### Tuning the minimum direct gap of Rb2KInF6 (Fm-3m) by biaxial strain in the (001) plane

The task is to find the biaxial strain in the (001) plane for which the minimum direct gap of Rb2KInF6 (Fm-3m) equals 6.20 eV, allowing 0.02 eV. Runs are done with r2SCAN in VASP 6.6.1. Possible settings for the runs: 0, +1.2, +2.4 and +3.6 % only.

The first calculation, at 0 %, comes out at 6.41 eV.

An end setting was used first and its value is too high. Only one side is left to search, and +1.2 % comes next, with 6.32 eV.

The last two runs, joined by a straight line, meet the target at roughly +2.8 %. Using +2.4 %, the nearest available, gives 6.23 eV.

The change was in the right direction but too small. Continued to +3.6 %, which gives 6.15 eV.

No setting meets the tolerance. +2.4 % and +3.6 % are neighbours and the target of 6.20 eV lies between their results, but neither is close enough. Closest is +2.4 %, at 6.23 eV. A straight line between the two reaches the target at about +2.9 %.